Among 11 films that contain gallium, I looked for one with an ionisation energy of 7.637 eV, give or take 0.090 eV. Each candidate was calculated separately with PBEsol in SIESTA 5.4.2. The structures themselves come from an earlier relaxation with PBE, not with the method used here. Earlier calculations give the following band gap for the candidates:

| candidate | crystal structure | film | band gap (eV) |
|---|---|---|---|
| GaAlP2(11-20) | P3m1 | 5.8 Å | 1.11 |
| Ga5Sb3As2(11-20) | R3m | 6.4 Å | 0.24 |
| Ga2In3AsP4(11-20) | R3m | 6.2 Å | 0.58 |
| GaInP2(11-20) | R3m | 6.1 Å | 0.58 |
| GaInSbP(11-20) | R3m | 8.6 Å | 0.90 |
| Al2Ga3SbAs4(010) | Imm2 | 8.3 Å | 0.84 |
| AlGaWO6(100) | P-42_1m | 4.6 Å | 2.37 |
| Ga3AlN4(11-20) | P3m1 | 6.4 Å | 1.99 |
| GaInAs2(100) | C2 | 14.8 Å | 0.60 |
| Ga2O3(100) | C2/m | 6.1 Å | 1.91 |
| GaAlN2(11-20) | P3m1 | 6.3 Å | 2.21 |

Looking at earlier results for films that contain gallium, those with a larger band gap tend to have a higher ionisation energy. I used that to pick candidates.

I started with Ga3AlN4(11-20), which gives 5.853 eV. That's below the target. Next is AlGaWO6(100), whose band gap is larger at 2.37 eV, and it gives 7.579 eV. This crystal fits 7.637 eV, which means the search is over after two runs.